# Screening crystals of space group C2 that contain oxygen for a target density

The task is to pick out, among 12 crystals of space group C2 that contain oxygen, one with a density of 3.70 g/cm³, within 0.10 g/cm³. Each candidate is calculated in turn with SevenNet-l3i5 in SevenNet 0.13.0.

Each candidate comes with a known mean atomic mass, collected in the table below.

\begin{tabular}{lr}
\hline
candidate & mean atomic mass (u) \\
\hline
CaZn2O3 & 36 \\
Si3GeO8 & 24 \\
K6TaNbO16 & 32 \\
LaYTa2O8 & 60 \\
Mg2Se3C2O3 & 36 \\
HfSi2O6 & 37 \\
YScSi2O7 & 27 \\
Li6TaNbO16 & 24 \\
Si2GeO6 & 25 \\
Li4IrRuO6 & 35 \\
ScIn3Si4O14 & 33 \\
Na6TaNbO16 & 28 \\
\hline
\end{tabular}

Among crystals of space group C2 that contain oxygen, the mean atomic mass and the density tend to rise together in earlier results, so a higher mean atomic mass points to a higher density. This helps decide where to look.

The calculation begins with Mg2Se3C2O3 and returns 2.92 g/cm³.

Since the value is below the target, the search moves to a crystal with a higher mean atomic mass, namely HfSi2O6 (37 u), which gives 3.75 g/cm³.

With that, the target of 3.70 g/cm³ is met within the tolerance, and the search has found its crystal after two runs.